The pressure at which Sn3Pb5Se8 (P2/m) attains a prescribed lattice parameter a

The aim is to find the pressure at which the lattice parameter a of Sn3Pb5Se8 (P2/m) reaches 8.308 Å within 0.010 Å. Each run uses PBEsol in VASP. Only the settings 0, 1.5, 3 and 6 GPa are available for calculation.

A first calculation at 3 GPa gives 8.412 Å.

The last result was too high. The relevant physical fact is that pressure usually shortens the lattice parameters. Accordingly, 6 GPa was chosen next. This run gave 8.304 Å. The deviation from 8.308 Å is within the tolerance. In total, the search took two runs.